Which of 10 crystals of two elements has a density of 2.7 g/cm³, within 0.3 g/cm³? To find out, I calculated the density with PBE in GPAW for one candidate after another. The table below gives the known mean atomic mass of every candidate.

```
candidate    structure  mean atomic mass (u)
Co2Ru        CdI2 type                  73.0
CrMo2            P-3m1                  81.3
PdSb2             Pa-3                 116.6
LaB6             Pm-3m                  29.1
NbP           wurtzite                  61.9
BP         zinc blende                  20.9
SiGe              Pnma                  50.4
TaCo3       Cu3Au type                  89.4
SiO2            C222_1                  20.0
SnO2          P4_2/mnm                  50.2
```

Earlier results show that, among crystals of two elements, a higher mean atomic mass mostly goes with a higher density. This guided which candidate I tried next. I started with CrMo2, whose density came out as 9.1 g/cm³. That is too high, so I moved to a crystal with a lower mean atomic mass: BP, at 20.9 u. It gave 2.9 g/cm³. That matches the target of 2.7 g/cm³ within the tolerance, which makes this crystal the one sought. The search took two runs.